Question: at which biaxial strain in the (010) plane does the density of TaNb5P6 (Imm2) reach 7.11 g/cm³, within 0.02 g/cm³? Calculations with PBE in GPAW answer it. Runs are possible only at -2.4, -1.2, 0, +1.2 and +2.4 %.

A run at -1.2 % opens the search with 7.31 g/cm³. Because stretching a crystal usually lowers its density, a value that is too high calls for a step toward 0 %. That run yields 7.21 g/cm³. A straight line through the last two runs reaches the target near +1.2 %. The nearest available setting is +1.2 %, which gives 7.11 g/cm³. The target of 7.11 g/cm³ is reached at +1.2 %, where the value is 7.11 g/cm³.